## Tuning the volume per atom of TaCoRhRu (Pmmm) by strain along [010] under uniaxial stress

This search determines the strain along [010] under uniaxial stress that brings the volume per atom of TaCoRhRu (Pmmm) to 13.373 Å³, within 0.010 Å³. Calculations use PBEsol and are performed in VASP. Runs are available only at the following settings: -3, -1.5, 0, +1.5 and +3 %.

Run 1, at 0 %: 13.429 Å³.
As stretching a crystal usually gives it more volume, a value that is too high indicates on which side to continue. The next run uses -3 % and yields 13.315 Å³.
A straight line through the two most recent results crosses the target at approximately -1.5 %. Calculated at -1.5 %: 13.369 Å³.
This is within the tolerance, and the search ends.